Out of 8 crystals of space group P-4m2 we seek one whose elastic constant C44 is 28.5 GPa to within 0.6 GPa, computing the elastic constant C44 for one candidate at a time with SevenNet-0+D3(BJ) in SevenNet. The table below summarises the formation energy for each candidate, taken from earlier calculations.

```
candidate  formation energy (eV/atom)
Al4BiSb3                      -0.0252
In4BiSb3                       0.0007
Al2BiAs                       -0.1018
Ga4BiSb3                      -0.0428
In2BiAs                       -0.0012
In2BiSb                        0.0369
Al2AsP                        -0.5120
Al2SbAs                       -0.2511
```

Among crystals of space group P-4m2, a higher formation energy has mostly gone together with a lower elastic constant C44 in earlier results. The search uses this as a guide.

1. The first candidate is In2BiAs, with an elastic constant C44 of 9.8 GPa.
2. The value is too low, so the search turns to a lower formation energy: Al2SbAs, at -0.2511 eV/atom, gives 28.2 GPa.

With this the search is complete. This crystal meets the target of 28.5 GPa within the tolerance.